To find which of 13 crystals of four elements reaches a minimum direct gap of 2.706 eV within 0.100 eV, the candidates are calculated in turn with r2SCAN in the unnamed code. The following table gives the volume per atom of the candidates, as obtained in earlier calculations.

```
candidate,structure,volume per atom (Å³)
Cs2CuAuO2,C2/m,28.2
CdSnAsP,I2_12_12_1,26.9
ZnAg2SiSe4,I-4,24.1
Ca3HfAs2C,P-6m2,24.1
Y2ScCu3O6,C2/m,14.4
ScGa2InO6,Imm2,11.3
MgZn2Ge3O6,P3m1,15.1
Ga4SbAsP2,Cm,22.9
Al2Ga4AsP5,Pmm2,20.7
Ba3ZrHf2O9,P-3m1,14.7
NaInRe2O8,I-4,15.8
Zn5Cd2Te6S,R3m,29.0
ScAl2GaN4,Pm,11.6
```

Among crystals of four elements, a larger volume per atom has mostly gone with a smaller minimum direct gap in earlier results. This trend guides the choice of candidates.

For the first candidate, CdSnAsP, the calculation gives 0.357 eV.

The result is below the target. The search therefore moves to a crystal with a smaller volume per atom, NaInRe2O8 (15.8 Å³), which gives 2.114 eV.

The last two results, joined by a straight line, meet the target at a volume per atom of about 12.1 Å³. Of the remaining crystals, ScAl2GaN4 (11.6 Å³) is closest. It gives 3.885 eV.

By a straight line through the two latest results, the target lies near a volume per atom of 14.4 Å³. So next is Y2ScCu3O6, at 14.4 Å³: 2.772 eV.

With 2.772 eV, Y2ScCu3O6 meets the target, and no further candidates need to be calculated.